This entry records a search among 14 films that contain sulfur for one with an electron affinity of 5.444 eV, within 0.100 eV. Candidates are calculated one after another with PBE, using SIESTA. The geometries come from an earlier relaxation with PBEsol. Previously calculated values of the band gap are as follows for each candidate.

| candidate | crystal structure | film | band gap (eV) |
|---|---|---|---|
| BaSrZn2S2O2(010) | Amm2 | 5.8 Å | 2.29 |
| Zr3S2O4(100) | – | 8 Å, S at the surface | 1.35 |
| GaInS3(11-20) | R3c | 12.7 Å | 1.49 |
| NaS(11-20) | P6_3/mmc | 4.5 Å | 1.85 |
| Cd5TeSeS3(11-20) | R3m | 4.2 Å | 2.35 |
| RbLiS(100) | P4/nmm | 13.1 Å | 2.54 |
| Na2CdSnS4(001) | I-42m | 16.4 Å | 0.61 |
| Be3HgSe2S2(11-20) | R3m | 9.1 Å | 1.44 |
| Na4SnS4(001) | P-42_1c | 10.4 Å | 2.21 |
| ZnCd2S3(100) | C2 | 12.0 Å | 2.03 |
| MgZn2CdS4(11-20) | P3m1 | 9.8 Å | 2.71 |
| MnSbS2Br(010) | C2/m | 7.6 Å | 0.79 |
| Zn5TeSe3S(010) | Imm2 | 8.0 Å | 1.87 |
| MgHg2Te2S(100) | Imm2 | 8.9 Å | 0.94 |

Earlier results for films that contain sulfur show that those with a larger band gap mostly have a smaller electron affinity, which guides the choice of candidate.

Starting with MgHg2Te2S(100), the result is 4.215 eV.

The result falls short of the target, so a crystal with a smaller band gap is needed. Na2CdSnS4(001), with 0.61 eV, gives 5.463 eV.

That matches the target of 5.444 eV, and the search stops after two runs.